This search determined the thickness of a film with (001) faces at which the minimum direct gap of ZrTiO4 (P2/c) equalled 2.195 eV within 0.020 eV, using WC in SIESTA. The crystal structures had been relaxed beforehand with PBEsol. At no setting other than 5.1, 7.6, 10.2 and 12.7 Å was a run possible.

The first run, at 7.6 Å, gave 2.413 eV. With the result too high and no direction yet known, the next run was placed at 10.2 Å. It gave 2.254 eV. The direction was right but the step too short, and a run further on, at 12.7 Å, followed, giving 2.204 eV. This lay within the tolerance, and no further settings were tried.